The volume per atom of Al7GaP8 (Pm) as a function of strain along [010] under uniaxial stress

At what strain along [010] under uniaxial stress is the volume per atom of Al7GaP8 (Pm) equal to 20.32 Å³, within 0.02 Å³? We settle this with PBEsol calculations in the unnamed plane-wave code. Only the settings -2, -1, 0, +1 and +2 % can actually be computed here.

At 0 %, the first result is 20.42 Å³.

We are too high at the moment. Recall that stretching a crystal usually gives it more volume. Following that, we try -1 % next, which gives 20.32 Å³. That is within the tolerance, so the search ends here after two runs.